Using VASP 6.6.1 with PBEsol, I determine at which pressure the lattice parameter c of Zr (hcp) is 5.0765 Å, to within 0.0040 Å. My calculations are restricted to the settings 0, 2, 4 and 8 GPa, so I cannot evaluate any value in between.

At 0 GPa, the first calculation yields 5.1192 Å. The result so far is too high. Since pressure usually shortens the lattice parameters, I move to 2 GPa, which gives 5.0951 Å. I estimate the target at about 3.5 GPa with a straight line through the previous two runs. Running at 4 GPa, the nearest setting, I obtain 5.0738 Å. That meets the target of 5.0765 Å within the tolerance, and the search ends after three runs.